The question here is which biaxial strain in the (110) plane gives WC (rock salt) a volume per atom of 10.195 Å³, within 0.008 Å³. I calculated it with MACE-MPA-0 in MACE 0.3.16. I have -1.5, -1, -0.5 and 0 % to choose from when setting up runs, and nothing in between.

I began with 0 % and got 10.212 Å³. The result so far is too high. Since stretching a crystal usually gives it more volume, I moved to -0.5 %, which gives 10.173 Å³. I stopped here without a setting that works. The neighbours -0.5 % and 0 % give results on either side of 10.195 Å³, and neither falls within the tolerance. 0 % comes closest with 10.212 Å³. Interpolating linearly between them gives about -0.22 %.